The aim is to find the biaxial strain in the (001) plane at which CuAgS2 (P2_1/c) has an in-plane stress of −1.82 GPa to within 0.20 GPa. Each run is a PBE calculation in GPAW 26.7.0. No settings other than -2.4, -1.2, +1.2 and +2.4 % can be run.

The search begins at −1.2 %, with a result of −0.90 GPa. Because more stretching needs more tensile stress, a value that is too high points to −2.4 % as the next setting. That run gives −1.85 GPa. This is within the tolerance, so the search ends after two runs.